For CdS (zinc blende), the share of Cd replaced by Zn is sought at which the density equals 4.403 g/cm³ within 0.050 g/cm³. All runs use Stillinger-Weber in LAMMPS. Runs exist for 0, 25, 50, 75 and 100 % only.

A first calculation at 75 % returns 4.302 g/cm³.

The result falls short of the target. To find the direction, a second run follows at 50 % and yields 4.533 g/cm³. Settings 50 % and 75 % sit next to each other, and their results enclose 4.403 g/cm³ without either falling within the tolerance. Closest is 75 %, giving 4.302 g/cm³. A linear estimate puts the target at about 64 %.